# Finding the pressure that gives AgIrW2 (Pmm2) a chosen lattice parameter b

Calculations with PBE in Quantum ESPRESSO determine the pressure that brings the lattice parameter b of AgIrW2 (Pmm2) to 4.504 Å within 0.003 Å. Calculations can be run at 0, 3, 6 and 12 GPa and at no other settings.

Run 1 at 12 GPa: 4.478 Å.

Current value: too low. Because pressure usually shortens the lattice parameters, the search moves to 3 GPa and obtains 4.519 Å.

A straight line through the last two runs reaches the target at about 6.3 GPa. The nearest available setting, 6 GPa, gives 4.504 Å.

That matches 4.504 Å within tolerance, and the search stops here, after three runs.